**Finding a crystal with a given transverse speed of sound among crystals that contain gallium**

The question here is which of 13 crystals that contain gallium has a transverse speed of sound of 2.84 km/s, to within 0.07 km/s. We calculate the transverse speed of sound for one candidate at a time with optB88-vdW in CP2K.

Below, each candidate is listed with its known mean atomic mass.

| candidate | structure | mean atomic mass (u) |
|---|---|---|
| AlGaInSb3 | P3m1 | 96.13 |
| Al2Ga2Sb3P | Cmm2 | 73.71 |
| GaP | zinc blende | 50.35 |
| Al3GaSb3P | R3m | 68.37 |
| AlGaSbP | Pmm2 | 62.36 |
| GaAs | zinc blende | 72.32 |
| AlGa2As2P | I-4m2 | 57.87 |
| GaAlP2 | P-4m2 | 39.66 |
| YGaN2 | P-4m2 | 46.66 |
| Ga2CdS4 | spinel | 54.30 |
| GaN | wurtzite | 41.87 |
| GaBP2 | P-4m2 | 35.62 |
| AlGaInAs3 | P3m1 | 72.72 |

In earlier work on crystals that contain gallium, the transverse speed of sound has generally been lower where the mean atomic mass is higher, so we pick candidates with that in mind.

A first calculation, for AlGa2As2P, yields a transverse speed of sound of 3.22 km/s. This is above the target, so we move to a crystal with a higher mean atomic mass, namely Al3GaSb3P (68.37 u), which gives 2.84 km/s. This is the crystal we were looking for, so the search ends here.